### Locating a prescribed elastic constant C11 within a set of crystals with the antifluorite structure

Out of 10 crystals with the antifluorite structure, one is sought whose elastic constant C11 equals 35.90 GPa within 4.00 GPa. The elastic constant C11 is computed candidate by candidate with LDA in Quantum ESPRESSO 7.5.

Previous calculations have determined the mean nearest-neighbour distance of all candidates. The table gives these results.

```
candidate  mean nearest-neighbour distance (Å)
Rb2Te                                     3.58
Ag2Te                                     2.82
K2O                                       2.67
Na2Te                                     3.08
Cs2Te                                     3.73
Mg2Si                                     2.71
K2Te                                      3.43
Ag2O                                      2.41
Mg2Ge                                     2.72
Li2S                                      2.41
```

In crystals with the antifluorite structure, the elastic constant C11 and the mean nearest-neighbour distance have mostly varied in opposite directions in earlier results. The search relies on this tendency when choosing candidates.

1. Li2S is calculated first. The result is 92.38 GPa.
2. The value exceeds the target, so the search moves to a larger mean nearest-neighbour distance. The next candidate, Ag2Te, has 2.82 Å. It yields 70.00 GPa.
3. A linear estimate from the last two results places the target near a mean nearest-neighbour distance of 3.44 Å. The closest remaining candidate is K2Te, at 3.43 Å. Its result is 26.97 GPa.
4. The value falls short of the target, so the search moves to a smaller mean nearest-neighbour distance. The next candidate, Na2Te, has 3.08 Å. It yields 37.75 GPa.

This is the crystal that was looked for. No further candidate needs to be examined.